### Search over biaxial strain in the (0001) plane for a set elastic constant C11 of RbYS2 (R-3m)

The question is which biaxial strain in the (0001) plane brings the elastic constant C11 of RbYS2 (R-3m) to 91.56 GPa, within 0.60 GPa. Calculations with PBEsol in Quantum ESPRESSO answer it. The set of possible settings is limited to -0.8, 0, +0.8 and +1.6 %.

First setting: 0 %. Result: 90.32 GPa.

This undershoots the target. A second setting, -0.8 %, tests the direction. The result is 93.15 GPa. No available setting hits 91.56 GPa within the tolerance. The target lies between the results for -0.8 % and 0 %. The closest is 0 %, with 90.32 GPa. Interpolating linearly between -0.8 % and 0 % gives about -0.35 %.